Finding the strain along [100] under uniaxial stress that gives SrCaMn2Bi4 (P4mm) a desired uniaxial stress

At which strain along [100] under uniaxial stress does the uniaxial stress of SrCaMn2Bi4 (P4mm) come to 1.45 GPa, within a tolerance of 0.10 GPa? To answer this, a series of PBEsol calculations was run in SIESTA 5.4.2. Calculations are available only at -2.4, -1.2, +1.2 and +2.4 %, so the answer can be given only in terms of these settings.

The search begins at +1.2 %, where the calculation yields 0.67 GPa.

It is established that more stretching needs more tensile stress. As the value found up to this point is too low, the search continued at +2.4 %, where the calculation gave 1.39 GPa.

This lies within the tolerance of the target, and the search therefore ends here.